The search looked for a mean nearest-neighbour distance of 2.66 Å, within 0.03 Å, among 14 crystals of space group Amm2. Each candidate was calculated in turn in GPAW 26.7.0 at the PBEsol level. The following table gives the known mean atomic mass of each candidate.

| candidate | mean atomic mass (u) |
|---|---|
| ZrPtSi4 | 66 |
| TaW2C3 | 97 |
| ZrTaSi4 | 64 |
| FePdB2 | 46 |
| ZrTiPb2S6 | 75 |
| Zn4Te2SeS | 78 |
| WGeO5 | 48 |
| CrNi2B3 | 34 |
| FeNiB2 | 34 |
| MgZrTiO5 | 30 |
| Ta2CoCu | 121 |
| FePtB2 | 68 |
| Cd3PbSe4 | 108 |
| HgSn3Te3Se | 127 |

In earlier results for crystals of space group Amm2, those with a higher mean atomic mass tended to have a larger mean nearest-neighbour distance. Candidates were chosen with this in mind. The calculation for ZrPtSi4, the starting candidate, gave 2.62 Å. A candidate with a higher mean atomic mass was needed because the result was too low. FePtB2, with 68 u, gave 2.02 Å. For FePtB2, the result departed from the target in spite of its mean atomic mass, so the rule of thumb did not fully hold. Since the value fell short of the target, the next candidate was HgSn3Te3Se, with a higher mean atomic mass of 127 u. Its result was 2.87 Å. A linear estimate from the last two results placed the target near a mean atomic mass of 112 u. The closest candidate left was Cd3PbSe4, with 108 u, which gave 2.67 Å. As this crystal met the target of 2.66 Å, it was taken as the result of the search.